Question: which biaxial strain in the (001) plane brings the in-plane stress of Al8CuAg3 (C222) to 1.858 GPa, within 0.200 GPa? We use PBE calculations in GPAW 26.7.0 to find out. Pick the setting from this list: -1.6, -0.8, +0.8 and +1.6 %. Other values cannot be run.

The first run is at +0.8 %. It gives 1.042 GPa. The current value is too low. Because more stretching needs more tensile stress, the next setting is +1.6 %. This run gives 1.803 GPa. That meets the target of 1.858 GPa. No more runs are needed.